Which share of Ga replaced by Al gives GaAs (zinc blende) a maximum zone-centre vibration frequency of 258.9 cm⁻¹, within 7.0 cm⁻¹? Runs with r2SCAN in VASP settle this. Calculations can only be run at the following settings: 0, 25, 50, 75 and 100 %.

Starting at 100 %, the calculation gives 396.0 cm⁻¹. The first run, at the outermost setting, gave a value that is too high. With that, the search can only move in one direction. Next comes 50 %, with a result of 374.5 cm⁻¹. Right direction, but not far enough. The next run, at 25 %, gives 362.2 cm⁻¹. Not far enough yet. Going on to 0 % gives 258.8 cm⁻¹. That is close enough to the target, so we stop here.